Among 9 crystals of four elements, one with a band gap of 6.1 eV, within 0.1 eV, is sought. Candidates are calculated one at a time with HSE06@PBE in GPAW. The crystal structures were relaxed beforehand with r2SCAN.

Known for all candidates is the mean atomic mass, listed here:

```
candidate          mean atomic mass (u)
CaMg5W2O12 (P-1)                     36
LaTaPb2O6 (C2/m)                     83
LiAuH2S2 (Pm)                        45
Al2GaSb2As (Imm2)                    74
HfSi2SnO8 (I-4)                      40
ZnIn4CdSe8 (C2)                      91
SrGeH2O4 (I-42d)                     28
La2YAlO6 (P-6m2)                     49
K2IBrO6 (R3m)                        38
```

Among crystals of four elements, a higher mean atomic mass mostly goes with a smaller band gap, according to earlier results. The choice of candidate follows this.

HfSi2SnO8 comes first. Its band gap is 4.9 eV. The value falls short, so the next candidate has a lower mean atomic mass: CaMg5W2O12 (36 u), giving 4.6 eV. CaMg5W2O12 goes the wrong way, which shows that mean atomic mass is not all that matters. The search continues from here. Since the value is too low, SrGeH2O4 follows, with its lower mean atomic mass of 28 u. The result is 6.1 eV. It is therefore the crystal that was sought, and no further candidates need checking.